At what thickness of a film with (010) faces does HfTiN (Cmmm) have a density of states near the Fermi level of 0.971 states/eV per atom, within 0.010 states/eV per atom? Calculations with PBEsol in VASP 6.6.1 answer this. The data cover the settings 3.7, 7.5, 11.2 and 14.9 Å and no others.

The search begins at 7.5 Å, with a result of 0.926 states/eV per atom.

Too low, and with only one point the trend is unknown. A run at 14.9 Å gives 0.758 states/eV per atom.

Going the other way, to 3.7 Å, gives 0.971 states/eV per atom.

With that, the result lies within the tolerance, and the search stops after three runs.